# A search among films with (11-20) faces that contain tellurium for a chosen surface energy

I sought, among 10 films with (11-20) faces that contain tellurium, a crystal with a surface energy of 0.15 J/m² within 0.01 J/m². The surface energy was computed with CHGNet 0.3.0 in the chgnet package, one candidate at a time.

The table below gives the mean nearest-neighbour distance for each candidate, as obtained in earlier calculations.

```
candidate          crystal structure   film  mean nearest-neighbour distance (Å)
Zn2CdTe3(11-20)                 P3m1  6.7 Å                                 2.65
SnPbTeSe(11-20)                  R3m  8.8 Å                                 2.85
MgCdTe2(11-20)                   R3m  7.0 Å                                 2.74
ZnHgTeSe(11-20)                  R3m  6.6 Å                                 2.57
GaAuTeS(11-20)                   R3m  6.4 Å                                 2.40
RbSmTe2(11-20)                  R-3m  4.6 Å                                 3.17
SnPbTe2(11-20)                  R-3m  4.5 Å                                 2.97
Zn2BeTeSe2(11-20)               P3m1  8.0 Å                                 2.33
CdHgTeS(11-20)                  P3m1  4.4 Å                                 2.56
SrPbTe2(11-20)                  R-3m  7.1 Å                                 3.20
```

My choice is guided by earlier results for films with (11-20) faces that contain tellurium, in which those with a larger mean nearest-neighbour distance mostly also show a higher surface energy.

1. For ZnHgTeSe(11-20), the first candidate, I obtain 0.08 J/m².
2. This is too low, so I turned to a crystal with a larger mean nearest-neighbour distance: MgCdTe2(11-20), whose mean nearest-neighbour distance is 2.74 Å. It gives 0.15 J/m².

The search is over: this is the crystal that meets the target of 0.15 J/m².